Finding a crystal with a given band gap among crystals that contain magnesium

Among 11 crystals that contain magnesium, which one has a band gap close to 0.46 eV? We accept anything within 0.07 eV. Each run is a PBEsol+D3(BJ) calculation in GPAW 26.7.0. All structures had already been relaxed with r2SCAN. The values here were calculated on those structures.

Before any run, we have the mean atomic mass of each candidate. It is listed below.

| candidate | structure | mean atomic mass (u) |
|---|---|---|
| Mg2Zn2CdO5 | Imm2 | 37.2 |
| Mg2Cd3O5 | Imm2 | 46.6 |
| Mg3P2 | P-3m1 | 27.0 |
| MgSnSeC | Amm2 | 58.5 |
| MgTe | rock salt | 76.0 |
| Mg2ZnHgTe3S | Pmm2 | 91.2 |
| MgZnCu6 | P4/mmm | 58.9 |
| MgSb2O6 | Cmmm | 40.4 |
| MgZnO2 | Pm | 30.4 |
| Mg3Zn3Se4S2 | P-4m2 | 54.1 |
| Mg6Te2Se3S | P3m1 | 55.8 |

Earlier results give us a hint for crystals that contain magnesium. Those with a higher mean atomic mass mostly have a smaller band gap. We let this guide the choice.

We start with MgZnO2. The result is 1.90 eV. The result is too high, so the next mean atomic mass should be higher. MgTe has 76.0 u. It gives 0.43 eV. That is close enough to the target. This crystal is the one, and it took two runs to find.